Using VASP with LDA, candidates from 9 crystals that contain lanthanum are calculated one by one until the band gap matches 3.934 eV within 0.200 eV. The crystal structures were relaxed beforehand with PBEsol, a different method from the one used for these values.

For every candidate, the mean atomic mass is already available:

| candidate | structure | mean atomic mass (u) |
|---|---|---|
| LaScBe2O5 | Cc | 31 |
| LaCeMg2 | Heusler | 82 |
| LaMnRuSi2 | I-4m2 | 70 |
| LaLuSc2O6 | R32 | 50 |
| LaMnAs | P4/nmm | 90 |
| La2Ti2O7 | Fd-3m | 44 |
| La2PdO4 | I4/mmm | 64 |
| BaLaBiI8 | C2 | 136 |
| LaMnSi2 | Cmcm | 63 |

Among crystals that contain lanthanum, earlier results show that a higher mean atomic mass mostly goes with a smaller band gap. We use this to choose the next candidate.

The first candidate is LaMnAs, with a band gap of 0.000 eV. That is too low, so the next candidate should have a lower mean atomic mass: LaScBe2O5, with 31 u. It gives 4.168 eV. Drawing a straight line through the last two results gives a mean atomic mass of about 34 u. The closest remaining candidate is La2Ti2O7, at 44 u, which gives 2.822 eV. No untried candidate has a mean atomic mass between 31 u and 44 u, which is where the results so far and the search rule place the wanted crystal. With that, the search is over after three runs. The nearest value came from LaScBe2O5: 4.168 eV.